## Biaxial strain in the (001) plane required for a target volume per atom of ZnS (zinc blende)

Target: a volume per atom of 19.02 Å³ for ZnS (zinc blende), within 0.02 Å³, set by biaxial strain in the (001) plane. Runs use LDA in CP2K. The accessible settings are limited to 0, +0.8, +1.6 and +2.4 %.

Starting at 0 % gives 18.71 Å³.
The value so far is too low. Since stretching a crystal usually gives it more volume, the next setting is +1.6 %, which gives 18.93 Å³.
By a straight line through the last two results, the target lies at about +2.25 %. Run at the nearest setting, +2.4 %: 19.03 Å³.
This meets the target within the tolerance, and no further runs are needed.